At which share of As replaced by Bi does the lattice parameter a of YAs (rock salt) reach 5.75 Å, within 0.02 Å? We answer this with calculations using PBEsol in VASP 6.6.1. Runs are available at 0, 25, 50, 75 and 100 % and at no other settings.

Our starting point is 25 %, which gives 5.88 Å. Since the value is too high and one run gives no direction, we probe at 75 %. This gives 6.13 Å. The last step took us further from the target, so we try 0 %, on the other side. It gives 5.75 Å. This result is close enough to the target, so the search stops after three runs.

The table below lists every run described above, in the order in which it was made.

```
share replaced (%)  a (Å)
25                   5.88
75                   6.13
0                    5.75
```